This search went through 12 crystals that contain oxygen to find one with a minimum direct gap of 1.953 eV, within 0.200 eV, with the minimum direct gap obtained for each candidate in turn from GLLB-SC calculations in GPAW 26.7.0. The crystal structures had been relaxed beforehand with r2SCAN.

Before the search, the mean atomic mass of every candidate was already known. The values are listed here.

| candidate | structure | mean atomic mass (u) |
|---|---|---|
| ZrO2 | P2_1/c | 41 |
| Ba2HfTiO6 | Pmm2 | 60 |
| ZrHf2TiO8 | Immm | 52 |
| SiGeO4 | Fmmm | 27 |
| KAs4ClO6 | P6/mmm | 39 |
| Zr2HfTiO8 | P2 | 45 |
| CaZn3O4 | I-42m | 38 |
| Ta2MoO8 | Cmm2 | 53 |
| CuAuRe2O8 | I-4 | 63 |
| TiO2 | P6_222 | 27 |
| HfSn3O8 | Cmmm | 55 |
| Ba3Si6N2O12 | P-3 | 35 |

Among crystals that contain oxygen, earlier results indicated that the minimum direct gap was mostly smaller where the mean atomic mass was higher. The search was guided by this.

1. We started with Ta2MoO8, which gave 3.082 eV.
2. Because the last result was too high, Ba2HfTiO6, with a higher mean atomic mass of 60 u, was calculated next and gave 4.615 eV.
3. With Ba2HfTiO6, the result moved away from the target although the rule of thumb suggested otherwise, so the mean atomic mass was not the only factor at work. The search continued. Since the value was too high, the next candidate had a higher mean atomic mass. This was CuAuRe2O8, with a mean atomic mass of 63 u, and it gave 1.954 eV.

That result matched 1.953 eV within the tolerance, so the search stopped after three runs.